Goal: the biaxial strain in the (0001) plane at which the density of WMoSe4 (P-6m2) reaches 8.00 g/cm³, within 0.03 g/cm³. Calculations with PET-MAD-S 1.6+D3(BJ) in UPET answer this. At present, runs can be done only at -1, 0, +1 and +2 %.

At 0 %, the first run gives 7.94 g/cm³. So far the result is too low, and stretching a crystal usually lowers its density. The search therefore moves to −1 %, giving 8.08 g/cm³. No setting meets the target. −1 % and 0 % are neighbours and bracket 8.00 g/cm³, yet both miss the tolerance. Closest: 0 %, at 7.94 g/cm³. Linear interpolation places the target near −0.4 %.